This search looks among 12 crystals that contain bismuth for a Young's modulus of 28.9 GPa within 4.0 GPa. Each candidate is calculated in turn with MACE-MPA-0 in MACE.

Each candidate's volume per atom, taken from earlier calculations, appears in the following table.

| candidate | volume per atom (Å³) |
|---|---|
| InFeBi2O6 (R3) | 14.05 |
| RbBiSe2 (R-3m) | 33.09 |
| TaBi2SbO8 (Immm) | 14.68 |
| Cd2Bi2O7 (Fd-3m) | 14.54 |
| Ni3SnBi (P-6m2) | 16.83 |
| AlRuBi2O6 (P4/mmm) | 11.82 |
| RuBiO3 (R3c) | 12.78 |
| Li2BiSbS4 (P4/mmm) | 21.00 |
| In2Ag3BiO6 (C2/m) | 16.53 |
| GaInBi2 (P3m1) | 35.93 |
| Y4Bi3Sb (Pm-3m) | 31.49 |
| Li2VBiO6 (P4/m) | 11.71 |

Guiding the choice is a rule from earlier results for crystals that contain bismuth: as volume per atom rises, Young's modulus mostly falls.

1. A first calculation on TaBi2SbO8 yields 158.3 GPa.
2. Too high. Next is GaInBi2, whose volume per atom of 35.93 Å³ is larger, with a result of 31.2 GPa.

That matches 28.9 GPa closely enough, so the search stops after two runs.